### Setting biaxial strain in the (001) plane so that W (bcc) has the wanted in-plane stress

Spline MEAM calculations in LAMMPS are used to find the biaxial strain in the (001) plane at which W (bcc) has an in-plane stress of −9.1 GPa, to within 1.0 GPa. Calculations can be done at -2, -1, +1 and +2 % only.

Run 1 at +2 % yields 10.2 GPa. Current value: too high. It is known that more stretching needs more tensile stress. This points to −1 % as the next setting, and it gives −6.0 GPa.

From a linear estimate, the target lies at about −1.6 %. Running the nearest setting, −2 %: −12.3 GPa. The search ends without a match. −2 % and −1 % are neighbours among the available settings, and their results bracket −9.1 GPa without either falling within the tolerance. Closest is −1 %, with −6.0 GPa. Linear interpolation puts the target at about −1.5 %.